**Debye temperature of ZnGa2O4 (spinel) versus share of Ga replaced by Sc: search for a target value**

Target: a Debye temperature of 551.4 K for ZnGa2O4 (spinel), within 3.0 K. The share of Ga replaced by Sc is varied, and each run is calculated with MACE-MPA-0+D3(BJ) in MACE. The available settings are limited to 25, 50, 75 and 100 %.

The run at 100 % comes first and gives 592.7 K.

With the value of the first run too high at the extreme setting, the search can proceed in one direction only. It continues with 50 %, giving 552.4 K.

With the target of 551.4 K met within tolerance, no further run is needed. The search took two runs.